Among 13 crystals of space group C222, one with a mean nearest-neighbour distance of 1.772 Å, within 0.030 Å, is sought. Calculations use PET-OMat-S in UPET 0.3.1, for one candidate at a time.

For all candidates, the mean atomic mass is known in advance. It is given below.

| candidate | mean atomic mass (u) |
|---|---|
| Ti3TaSi8 | 45.77 |
| Ga6P5N | 48.93 |
| Zr2Ni2PtRuSi4 | 70.83 |
| Cr2MoSi6 | 40.94 |
| Si2GeO6 | 24.98 |
| HfV2MoO8 | 42.03 |
| Ba2YTaF12 | 48.28 |
| Na4AuPd3Pb4 | 119.75 |
| Ge2SnO6 | 40.00 |
| Zr2Ni2IrRuSi4 | 70.55 |
| TaNb3O8 | 48.97 |
| TiTa2NbSi8 | 60.61 |
| CdNiGe8 | 75.21 |

Earlier results for crystals of space group C222 show that those with a higher mean atomic mass mostly have a larger mean nearest-neighbour distance. This guides the choice of candidate. The first candidate is Zr2Ni2PtRuSi4. Its mean nearest-neighbour distance comes out at 2.453 Å. The value exceeds the target. A lower mean atomic mass is called for. Si2GeO6 has 24.98 u and gives 1.637 Å. A straight line through the last two results puts the target at a mean atomic mass of about 32.57 u. Of the crystals left, Ge2SnO6 comes nearest, with 40.00 u. It gives 1.773 Å. Ge2SnO6 gives 1.773 Å, which meets the target of 1.772 Å.